Target density for WTeSe (P-6m2): a search over the biaxial strain in the (0001) plane

To find the biaxial strain in the (0001) plane for which the density of WTeSe (P-6m2) is 9.499 g/cm³ (within 0.020 g/cm³), I ran a series of PET-OMat-S+D3(BJ) calculations in UPET 0.3.1. Only 0, +1, +2 and +3 % can be used as settings.

The first run, at 0 %, gives 9.775 g/cm³. At this point the result was too high. It is known that stretching a crystal usually lowers its density, so the next run used +1 % and gave 9.637 g/cm³. A linear estimate from the last two points gives about +2.0 %, so I chose the nearest available setting, +2 %. This yields 9.498 g/cm³. The value is within the tolerance, so the search was complete after three runs.